Finding the strain along [100] under uniaxial stress that gives KLaTi2O6 (Amm2) a chosen uniaxial stress

The question here is at which strain along [100] under uniaxial stress the uniaxial stress of KLaTi2O6 (Amm2) reaches 2.24 GPa, to within 0.40 GPa. We answer it with PET-OMAD-S calculations in UPET. The calculations can only be run at the following settings: -2, -1, +1 and +2 %.

We begin at +2 % and obtain 4.29 GPa. The result so far is too high. Since more stretching needs more tensile stress, the next setting should lie on the side that corrects this, so we ran -1 %, which gave -2.44 GPa. Drawing a straight line through the last two results, we expect the target near +1.1 %. We take the closest setting we can, +1 %, and get 1.97 GPa. This result meets the target within the tolerance, so we stopped the search at this point.